The question addressed here is which of 12 crystals that contain silver has a mean nearest-neighbour distance of 2.3388 Å, within 0.0300 Å. The mean nearest-neighbour distance is calculated with r2SCAN+rVV10 in the unnamed plane-wave code for one candidate at a time.

For all candidates the mean atomic mass is known in advance, as the following table shows.

```
candidate	mean atomic mass (u)
InAg4Sn2Sb (I4/mmm)	113.19
In3NiAg (P3m1)	102.20
LaAg (CsCl type)	123.39
Al2CoAg (P4/mmm)	55.19
In3Ni2Ag (Cmmm)	94.95
AgF2 (Pbca)	48.62
AgSn2 (R-3m)	115.10
AlGaAg2S4 (I-42m)	55.09
LiAg (CsCl type)	57.41
Cs2AgAuO2 (Fmmm)	100.44
GaAgO2 (R-3m)	52.40
AlNi2AgTe4 (I-42m)	95.33
```

Among crystals that contain silver, a higher mean atomic mass has mostly gone together with a larger mean nearest-neighbour distance in earlier results, which provides a guide for the search.

The first candidate is LiAg, and its mean nearest-neighbour distance is calculated to be 2.6974 Å. With the value too high, the next choice is AgF2, which has a lower mean atomic mass of 48.62 u and gives 2.0829 Å. From a straight line through the last two results, the target should correspond to a mean atomic mass of roughly 52.28 u, and the nearest remaining candidate, GaAgO2 with 52.40 u, gives 2.0139 Å. The result for GaAgO2 moved away from the target, contrary to the rule of thumb, which shows that the mean atomic mass is not all that counts. The search nevertheless continues. Because the value is below the target, Al2CoAg is tried next, since its mean atomic mass of 55.19 u is higher. It returns 2.5405 Å. Because the value exceeds the target, AlGaAg2S4 is tried next, since its mean atomic mass of 55.09 u is lower. It returns 2.3372 Å. The search therefore ends with this crystal, which matches the target of 2.3388 Å after five runs.